Setting the effective hole mass of H4SeC7 (Pbca): a search over pressure

H4SeC7 (Pbca): the pressure is sought at which the effective hole mass equals 1.61 mₑ within 0.03 mₑ. Runs use HISS in the unnamed code. Structures: relaxed with HSE06+D3 prior to these calculations. The available settings are limited to 0, 1, 2 and 4 GPa.

At 4 GPa the result is 0.92 mₑ. The first run used the setting at one end of the range, and its value came out too low. That leaves only the settings on one side, so 2 GPa is tried next. It gives 1.11 mₑ.

The value moved toward the target without reaching it, so the next run goes further, to 1 GPa. It gives 1.28 mₑ. From a straight line through the two latest results, the target is expected near -0.9 GPa. At 0 GPa, the nearest setting available, the result is 1.61 mₑ. The target was 1.61 mₑ. This result is within tolerance, and the search stops here.